We ask which of 12 crystals of space group Ama2 has a formation energy of −0.2918 eV/atom, within 0.0200 eV/atom, and calculate the formation energy one candidate at a time with PBEsol in Quantum ESPRESSO.

The table lists the mean atomic mass of each candidate, which is already known.

```
candidate	mean atomic mass (u)
Al2CdTe2Se2	83
ZnGa2Se4	74
Nb2VNi	74
CuAgHgGeS4	72
Ni2CuSn	75
CoCuAg2	85
LaZnCo2Ni2	73
CuAgHgGeSe4	95
CuAgHgGeTe4	119
TaNbC2	74
ReW2Mo	162
Ga4As2PN	59
```

The search draws on earlier results for crystals of space group Ama2, in which the formation energy is mostly higher where the mean atomic mass is higher.

Our first calculation, on TaNbC2, returns −0.2314 eV/atom.

Too high. The next candidate, CuAgHgGeS4, has a lower mean atomic mass (72 u) and yields −0.1958 eV/atom.

With CuAgHgGeS4, the value moves away from the target despite the rule of thumb. The mean atomic mass is thus not the only factor, and we go on. Since the value lies above the target, we choose a lower mean atomic mass and calculate Ga4As2PN (59 u), which gives −0.2999 eV/atom.

This crystal meets −0.2918 eV/atom, and the search concludes.